# Tuning the minimum direct gap of KLaC2O6 (Cm) by biaxial strain in the (001) plane

The aim is to find the biaxial strain in the (001) plane at which the minimum direct gap of KLaC2O6 (Cm) reaches 4.04 eV, within 0.01 eV. Calculations with PBE in GPAW 26.7.0 are used to answer this. The geometries come from an earlier relaxation with PBEsol. Because the runs were restricted to -1.5, 0, +1.5 and +3 %, intermediate settings are not considered here.

The search begins at 0 %, where the result is 4.17 eV.

The value is too high. Since one run alone does not indicate the direction, a second calculation follows at +3 %, yielding 4.04 eV.

In total two runs were needed, as this result falls within the tolerance.